Goal: a formation energy of -1.21 eV/atom ± 0.02 eV/atom for CsSnI3 (cubic perovskite), by varying the share of I replaced by Br. Calculations: PET-OMat-S, UPET. Runs are possible only at 0, 33.3, 66.7 and 100 %.

Start at 66.7 %, which gives -1.27 eV/atom. The value falls short of the target. A second run at 33.3 %, to find the direction, gives -1.17 eV/atom. The target -1.21 eV/atom lies between the results for 33.3 % and 66.7 %, but neither is within the tolerance. Closest is 33.3 %, with -1.17 eV/atom. A straight line between the two reaches the target at about 47 %.